# Looking through crystals of space group P4/mmm for a given transverse speed of sound

Goal: a transverse speed of sound of 2.62 km/s, within 0.10 km/s, among 15 crystals of space group P4/mmm. The transverse speed of sound comes from PBEsol calculations in VASP, one candidate at a time.

Below, the candidates are listed with their volume per atom, taken from earlier calculations.

```
candidate	volume per atom (Å³)
BaNa4S2Cl2	29.5
ZrAl6W	15.9
CoNiSi2	10.7
BaTi2SnO6	12.3
RbCu4S3	17.3
HfTiH4	7.7
HfTiC2	11.2
TaNbAg2	16.8
TiRu6W	13.9
NaPb	27.5
ZrTaC2	11.7
Cs2HF	27.9
Ti2AlRu	14.8
Sc2SN	14.2
CsKNb2O6	13.2
```

Among crystals of space group P4/mmm, the volume per atom and the transverse speed of sound have mostly moved in opposite directions in earlier results: where the volume per atom is larger, the transverse speed of sound is usually lower. The search uses this as a guide.

The calculation for NaPb, the first candidate, gives 1.46 km/s. Too low, so I pick RbCu4S3, whose volume per atom is smaller at 17.3 Å³. Its result is 2.11 km/s. A linear estimate from the last two results gives a volume per atom of about 9.3 Å³. The closest remaining candidate is CoNiSi2 (10.7 Å³). Its result is 2.58 km/s. So this is the crystal that fits the target of 2.62 km/s. The search ends after three runs.